Sought: a crystal, out of 16 crystals that contain aluminium, whose estimated Vickers hardness is within 0.4 GPa of 7.1 GPa. Method: PBEsol. Program: VASP. One candidate per run. The formation energy of each candidate, known from earlier calculations, is listed below.

```
candidate	structure	formation energy (eV/atom)
Al3Ga2InAs3P3	Cm	-0.388
AlGa2B3N6	P31m	-0.755
Al3Ga3Sb5As	P3m1	-0.132
Al4P3N	P-43m	-0.637
Al2GaInSb4	R3m	-0.090
AlB3As4	P-43m	0.083
AlIn4Sb5	R3m	-0.072
Al3GaP4	P-43m	-0.530
AlGaIn2Sb4	P3m1	-0.064
Al2InP3	I-4m2	-0.438
AlIn5As5P	Pmm2	-0.230
Al4As3P	P-43m	-0.465
AlGa4InP6	R3	-0.382
Al3InAs4	P-43m	-0.367
AlGa3SbP3	R3m	-0.302
Al3In3SbAs3P2	P31m	-0.269
```

For crystals that contain aluminium, earlier results indicate that the estimated Vickers hardness is mostly lower when the formation energy is higher. This is used to select candidates.

The first candidate is Al3Ga3Sb5As. Its estimated Vickers hardness comes out as 4.5 GPa.

This is too low, so a crystal with a lower formation energy is next: AlIn5As5P, with a formation energy of −0.230 eV/atom. It gives 4.3 GPa.

Contrary to the rule, AlIn5As5P lies further from the target than the previous candidate, so the formation energy does not determine the result alone. Since the result falls short of the target, the search turns to Al3InAs4, whose formation energy is lower, at −0.367 eV/atom. Its result is 5.4 GPa.

The straight line through the two latest results reaches the target near a formation energy of −0.579 eV/atom. The nearest candidate left is Al3GaP4, at −0.530 eV/atom, which gives 7.2 GPa.

With a deviation from 7.1 GPa inside the tolerance, this crystal is the one sought.